Choice of a crystal among zinc vacancies by defect formation energy

Among 14 zinc vacancies, which one reaches a defect formation energy of 5.922 eV within 0.200 eV? PBEsol calculations in VASP 6.6.1 test one candidate at a time.

The table gives the outward shift of the neighbours of the candidates, known from earlier calculations.

| candidate | crystal structure | defect | mean outward shift of neighbours (Å) |
|---|---|---|---|
| MgZn3Te4 | I-42m | Zn vacancy (site 2 of 2), cell of 31 atoms | -0.186 |
| InGaZnO4 | R3m | Zn vacancy, cell of 27 atoms | 0.157 |
| Mg3Zn2O5 | C2/m | Zn vacancy, cell of 29 atoms | 0.129 |
| Zn3Te2Se | P3m1 | Zn vacancy (site 4 of 6), cell of 35 atoms | -0.236 |
| Zn2Al3GaO8 | Cm | Zn vacancy (site 1 of 2), cell of 27 atoms | 0.095 |
| MgZnS2 | P-4m2 | Zn vacancy, +1.5% biaxial strain in the (001) plane, cell of 31 atoms | 0.058 |
| Zn4Te3S | P-43m | Zn vacancy, cell of 31 atoms | -0.149 |
| Zn2TeS | R3m | Zn vacancy (next to 3 S and 1 Te), cell of 27 atoms | 0.022 |
| ZnCd2HgS4 | P3m1 | Zn vacancy, cell of 31 atoms | 0.007 |
| MgZnCd2O4 | P3m1 | Zn vacancy, cell of 31 atoms | 0.205 |
| Mg2Zn3CdSe6 | P3m1 | Zn vacancy (site 1 of 3), cell of 35 atoms | -0.071 |
| Zn3CdHgS5 | R3m | Zn vacancy (site 1 of 3), cell of 29 atoms | -0.037 |
| HgZnTe2 | R3m | Zn vacancy, cell of 27 atoms | -0.149 |
| MgZn4Cd3O8 | P3m1 | Zn vacancy (site 1 of 2), cell of 31 atoms | 0.253 |

The search is guided by a trend seen in earlier results for zinc vacancies: where the outward shift of the neighbours is larger, the defect formation energy is mostly higher as well.

The first candidate is the Zn vacancy in MgZnS2, with a defect formation energy of 4.659 eV. Since the value lies below the target, the Zn vacancy in InGaZnO4 is chosen next for its larger outward shift of the neighbours of 0.157 Å. It yields 6.059 eV. Its result meets the target of 5.922 eV within the tolerance, and the search among the crystals ends.